**Selection among crystals that contain gallium by elastic constant C11**

Which of 14 crystals that contain gallium has an elastic constant C11 of 98 GPa within 5 GPa? Candidates are calculated one at a time with MACE-MPA-0 in MACE. Candidate mean nearest-neighbour distances from earlier calculations are tabulated below.

\begin{tabular}{lrr}
\hline
candidate & structure & mean nearest-neighbour distance (Å) \\
\hline
TiGaNiCu & P4mm & 2.5580 \\
AlGaO3 & R32 & 1.9109 \\
AlGa6As3P4 & R3m & 2.4060 \\
Ga2AgAu & Heusler & 2.8685 \\
GaAl3As4 & P3m1 & 2.4810 \\
Ga6AsN5 & P3m1 & 2.0054 \\
NaGaSe2 & I-42d & 2.5595 \\
Y4GaAgHg2 & R-3m & 3.1541 \\
GaCoNiCu & F-43m & 2.4827 \\
GaAlAs2 & P-4m2 & 2.4778 \\
GaFeSbAsO6 & R3 & 1.9115 \\
Li4GaAu2Pb & R3m & 2.6875 \\
AlGaIn2Sb4 & R3m & 2.7439 \\
MgGa2P2 & R-3m & 2.4925 \\
\hline
\end{tabular}

Earlier results for crystals that contain gallium show that a larger mean nearest-neighbour distance mostly goes with a lower elastic constant C11. This guides the choice among crystals that contain gallium.

AlGaO3 is calculated first. Its elastic constant C11 is 410 GPa. Since the value exceeds the target, Y4GaAgHg2 is chosen next for its larger mean nearest-neighbour distance of 3.1541 Å. Result: 102 GPa. This is the crystal sought, and the search ends.